Among 10 films with (0001) faces, a crystal with a surface energy of 1.778 J/m², within 0.060 J/m², is sought. Candidates are calculated one after another with r2SCAN+rVV10, using the unnamed plane-wave code. Earlier calculations provide the mean nearest-neighbour distance for every candidate. These values are given in the following table.

| candidate | crystal structure | film | mean nearest-neighbour distance (Å) |
|---|---|---|---|
| ScInO3(0001) | R-3 | 4.7 Å | 2.0080 |
| MgTiO3(0001) | R-3 | 4.6 Å | 1.8958 |
| Cu3Ge(0001) | P6_3/mmc | 12.5 Å | 2.5508 |
| Al4CoIr2(0001) | R-3m | 13.3 Å | 2.4812 |
| MgNiO3(0001) | R-3 | 4.5 Å | 1.8606 |
| ZrFe6Ge4(0001) | R-3m | 6.6 Å | 2.5752 |
| Y2O3(0001) | R-3c | 10.1 Å | 2.1648 |
| Co3Si(0001) | P6_3/mmc | 3.9 Å | 2.3469 |
| HfNi3(0001) | R-3m | 6.3 Å | 2.5539 |
| LiNbO3(0001) | R-3 | 18.9 Å | 1.9210 |

The choice of the next candidate is guided by earlier results for films with (0001) faces, in which a larger mean nearest-neighbour distance is mostly accompanied by a higher surface energy.

For MgNiO3(0001), the first candidate, the result is 1.361 J/m².

Because the result lies below the target, the choice falls on a crystal with a larger mean nearest-neighbour distance, namely ScInO3(0001) (2.0080 Å). The calculated value is 1.617 J/m².

Joining the last two results by a straight line places the target near a mean nearest-neighbour distance of 2.1007 Å. Among the candidates left, Y2O3(0001) (2.1648 Å) is the closest, and its calculation yields 1.772 J/m².

The crystal thus meets the target of 1.778 J/m², and the search concludes.